### Determination of the biaxial strain in the (0001) plane at which GeSb4Te7 (P-3m1) attains a specified mean nearest-neighbour distance

This entry determines, by calculations with rev-vdW-DF2 in VASP, the biaxial strain in the (0001) plane that brings the mean nearest-neighbour distance of GeSb4Te7 (P-3m1) to 3.032 Å within 0.001 Å. Calculations are available at the following settings only: -1, -0.5, 0, +0.5 and +1 %.

At -1 %, the starting point, the result is 3.022 Å. The search has so far produced a value that is too low. Because stretching a crystal usually moves its atoms apart, it proceeds to -0.5 %, where the result is 3.027 Å. A straight line through the last two runs reaches the target at about 0.00 %. The nearest available setting, 0 %, gives 3.033 Å. The result meets the target within the tolerance, and the search stops here, after three runs.